A search of films with (11-20) faces for a given surface energy

Which of 11 films with (11-20) faces has a surface energy of 1.54 J/m², within 0.04 J/m²? The surface energy is calculated with PET-OMAD-S+D3(BJ) in UPET 0.3.1, one candidate at a time.

Earlier calculations give the mean nearest-neighbour distance for each candidate. The values are listed below.

| candidate | crystal structure | film | mean nearest-neighbour distance (Å) |
|---|---|---|---|
| AlGa4Sb5(11-20) | R3m | 6.5 Å | 2.624 |
| AlGaInP3(11-20) | P3m1 | 4.0 Å | 2.329 |
| Al2SbP(11-20) | R3m | 18.5 Å | 2.416 |
| Ga3In2P5(11-20) | R3m | 5.9 Å | 2.379 |
| Al2CS(11-20) | R3m | 8.7 Å | 1.996 |
| InN(11-20) | wurtzite | 3.6 Å | 2.054 |
| Mg3ZnO4(11-20) | R-3m | 7.5 Å | 2.032 |
| Sc2AlInN4(11-20) | P3m1 | 3.5 Å | 1.939 |
| Al2GaP3(11-20) | P3m1 | 9.7 Å | 2.324 |
| Ga2InAs2P(11-20) | P3m1 | 8.1 Å | 2.408 |
| CuScO2(11-20) | R-3m | 8.0 Å | 1.860 |

Earlier work on films with (11-20) faces links mean nearest-neighbour distance to surface energy. A larger mean nearest-neighbour distance mostly comes with a lower surface energy. The choice of candidates follows this. The first candidate is Al2SbP(11-20). Its surface energy comes out at 0.85 J/m². Too low. Next comes Mg3ZnO4(11-20), whose mean nearest-neighbour distance is smaller at 2.032 Å. Its result is 2.65 J/m². By a linear estimate, the target corresponds to a mean nearest-neighbour distance of about 2.269 Å. Among those left, Al2GaP3(11-20) (2.324 Å) is closest. The calculation gives 1.27 J/m². The result is below the target, so we pick a crystal with a smaller mean nearest-neighbour distance. This is InN(11-20), with 2.054 Å. It yields 1.55 J/m². This crystal meets the target. No further candidates are needed.